**Matching a wanted mean nearest-neighbour distance among crystals of two elements**

Which of 11 crystals of two elements has a mean nearest-neighbour distance of 2.45 Å, within 0.03 Å? To answer this, the candidates are calculated one at a time with N12 in VASP.

The table below lists the mean atomic mass of each candidate. These values are already known.

| candidate | mean atomic mass (u) |
|---|---|
| SrO (rock salt) | 51.8 |
| VO2 (rutile) | 27.6 |
| Ta2Mo3 (I4/mmm) | 129.9 |
| NbAs (I4_1md) | 83.9 |
| In2Pt (I4/mcm) | 141.6 |
| AlN (NiAs type) | 20.5 |
| CdSe (zinc blende) | 95.7 |
| GeN2 (Pa-3) | 33.5 |
| GaSb (zinc blende) | 95.7 |
| ZrO2 (rutile) | 41.1 |
| AlN (rock salt) | 20.5 |

Among crystals of two elements, the mean atomic mass and the mean nearest-neighbour distance mostly rise together. So a higher mean atomic mass points to a larger mean nearest-neighbour distance. This guides the next choice.

SrO is the first candidate. Its mean nearest-neighbour distance is 2.56 Å. The result is too high. The next candidate is GeN2, with a lower mean atomic mass of 33.5 u. It gives 1.62 Å. A linear estimate from the last two results places the target near a mean atomic mass of 49.7 u. The closest remaining candidate is ZrO2 (41.1 u). It gives 2.09 Å. No crystal met the target. The search rule and the computed values together suggest a mean atomic mass of 41.1 u to 51.8 u. Every untried candidate lies outside this range. In total, three runs were made. The closest result was 2.56 Å, obtained for SrO.